This section locates the pressure at which the calculated lattice parameter a of BiPO4 (Cmcm) equals 6.793 Å, within 0.010 Å. All runs use PBEsol in SIESTA 5.4.2. The accessible settings are restricted to 0, 3, 6 and 12 GPa.

A first calculation at 0 GPa returns 7.032 Å. 6 GPa is chosen next because the value is too high and pressure usually shortens the lattice parameters. This run gives 6.903 Å. Linear estimation from the two latest runs gives about 11.1 GPa. The nearest available setting is 12 GPa, which returns 6.799 Å. The result is close enough to the target of 6.793 Å, so no further runs are needed.